Calculations with PBEsol in VASP 6.6.1 are carried out at several values of the biaxial strain in the (110) plane until the density of MnPd (CsCl type) lies within 0.020 g/cm³ of 9.167 g/cm³. The available runs are limited to the settings -1.5, 0, +1.5 and +3 %.

The initial run is made at 0 % and gives 9.445 g/cm³. The last value was too high, and stretching a crystal usually lowers its density. Accordingly, +3 % is tried next and yields 9.159 g/cm³. The result meets the target within the tolerance, and the search stops here, after two runs. The runs, interpolated, put exactly 9.167 g/cm³ at a setting of about +2.92 %.